Screening crystals of space group R3m for a target mean nearest-neighbour distance

Using SevenNet-0 in SevenNet 0.13.0, we calculate the mean nearest-neighbour distance of 14 crystals of space group R3m one by one until we find a mean nearest-neighbour distance of 2.320 Å within 0.030 Å.

As a guide we use the mean atomic mass, known for all candidates and listed below.

| candidate | mean atomic mass (u) |
|---|---|
| YSc3InN5 | 40.9 |
| GaInSbAs | 95.3 |
| Al2GaInN4 | 36.8 |
| MgZnSe2 | 61.9 |
| ZnBe2Cd2Te5 | 94.6 |
| SiC3 | 16.0 |
| Zn5Te4Se | 91.6 |
| KNaNb2O6 | 34.4 |
| AlInAsP | 61.9 |
| HfTaCN | 96.4 |
| LiMg2Co3O8 | 25.7 |
| ZnHgS2 | 82.5 |
| CoNiSi3Ge | 45.8 |
| ZnCuO2 | 40.2 |

Previous results for crystals of space group R3m indicate that the mean nearest-neighbour distance is mostly larger when the mean atomic mass is higher. That helps us choose among the candidates. Starting with LiMg2Co3O8, we find a mean nearest-neighbour distance of 1.918 Å. With the value too low, the next choice is MgZnSe2, which has a higher mean atomic mass of 61.9 u and gives 2.511 Å. From the last two results, a linear estimate gives a mean atomic mass of about 50.2 u. Among the crystals not yet calculated, CoNiSi3Ge is closest with 45.8 u. Its result is 2.332 Å. This is the crystal that meets the target of 2.320 Å, so the search is complete.